Looking through crystals that contain gallium for a crystal with a given band gap

We search 11 crystals that contain gallium for one with a band gap of 2.3 eV to within 0.1 eV, running G0W0@PBE calculations in VASP 6.6.1 one candidate at a time. The crystal structures were relaxed beforehand with PBE.

For every candidate, the mean atomic mass is already known and listed here.

\begin{tabular}{lrr}
\hline
candidate & structure & mean atomic mass (u) \\
\hline
LaYAlGaO6 & R3 & 42.1 \\
AlGa2P3 & P3m1 & 43.2 \\
Ga3SbAsP & Cm & 72.8 \\
GaInN2 & Cm & 53.1 \\
Al3GaSb4 & P-43m & 79.7 \\
AlGa2P3 & I-4m2 & 43.2 \\
Sc3AlGa2N6 & P3m1 & 32.1 \\
Ga3AlAs4 & P-43m & 67.0 \\
Al3GaAs2P2 & Pmm2 & 45.3 \\
AlGa2SbAs2 & I-4m2 & 73.0 \\
ScAlGaN3 & P3m1 & 30.6 \\
\hline
\end{tabular}

In earlier results for crystals that contain gallium, mean atomic mass and band gap mostly move in opposite directions: a higher mean atomic mass tends to mean a smaller band gap. The first candidate is LaYAlGaO6, with a band gap of 6.4 eV. Since the result is above the target, we pick a crystal with a higher mean atomic mass, namely Al3GaSb4 (79.7 u). It gives 0.9 eV. Drawing a straight line through the two latest results suggests a mean atomic mass of about 70.1 u. The closest remaining candidate is Ga3SbAsP (72.8 u), which gives 0.9 eV. We need to go up, so we try a lower mean atomic mass: GaInN2 at 53.1 u, which gives 0.8 eV. This time the rule of thumb fails: GaInN2 takes us further from the target, which shows that the mean atomic mass alone does not decide the outcome. We continue. We need to go up, so we try a lower mean atomic mass: AlGa2P3 (I-4m2) at 43.2 u, which gives 2.3 eV. With this result within the tolerance, we have found our crystal after five runs in total.